## Finding the pressure at which LaPb3 (Cu3Au type) reaches a chosen volume per atom

The task is to find the pressure at which LaPb3 (Cu3Au type) has a volume per atom of 28.551 Å³, allowing a deviation of 0.200 Å³. To do so, we perform calculations with PBE in GPAW 26.7.0. It should be kept in mind that runs are possible at 0, 2, 4 and 8 GPa and at no other settings.

We begin at 0 GPa and obtain 30.685 Å³.

Our result is too high, and we use what is known to decide the next step. As pressure lowers the volume per atom, the appropriate setting is 2 GPa. With it we obtain 29.532 Å³.

A linear estimate from the last two runs places the target near 3.7 GPa. The closest setting we can use is 4 GPa, and there the result is 28.589 Å³.

The result meets the target of 28.551 Å³ within the tolerance, and no further runs are needed.